The aim is to identify, among 14 films that contain gallium, one with a surface energy of 0.91 J/m² within 0.06 J/m², and to this end the candidates are calculated one at a time with PET-OMat-S+D3(BJ) in UPET 0.3.1.

The mean nearest-neighbour distance of each candidate, known from earlier calculations, is listed in the following table.

| candidate | crystal structure | film | mean nearest-neighbour distance (Å) |
|---|---|---|---|
| Ga2In3As5(11-20) | R3m | 4.2 Å | 2.51 |
| AlGaB2N4(010) | Cm | 5.7 Å | 1.59 |
| GaAlAs2(110) | I-42d | 6.0 Å | 2.45 |
| Ga3Sb2P(100) | Imm2 | 8.3 Å | 2.45 |
| GaP(11-20) | wurtzite | 9.6 Å | 2.34 |
| Ga2O3(100) | C2/m | 6.1 Å | 1.88 |
| GaPO4(100) | I-4 | 7.5 Å | 1.60 |
| GaInAg2Se4(100) | I-4 | 12.0 Å | 2.47 |
| GaInBiAs(11-20) | R3m | 4.5 Å | 2.57 |
| Al2Ga2InP5(11-20) | R3m | 5.9 Å | 2.36 |
| AlGa2Sb2As(010) | Imm2 | 8.6 Å | 2.56 |
| Al2Ga3P5(100) | I-4m2 | 7.8 Å | 2.34 |
| GaAlN2(11-20) | P3m1 | 6.3 Å | 1.85 |
| GaN(110) | zinc blende | 8.0 Å | 1.91 |

Earlier results for films that contain gallium show that those with a larger mean nearest-neighbour distance mostly have a lower surface energy, and this trend guides the choice of candidates.

The first candidate is Al2Ga2InP5(11-20), and its surface energy is calculated to be 1.03 J/m². Since this is too high, a crystal with a larger mean nearest-neighbour distance is taken next: GaAlAs2(110), with a mean nearest-neighbour distance of 2.45 Å, which gives 0.92 J/m². This crystal is therefore the one that was sought, and the search ends here.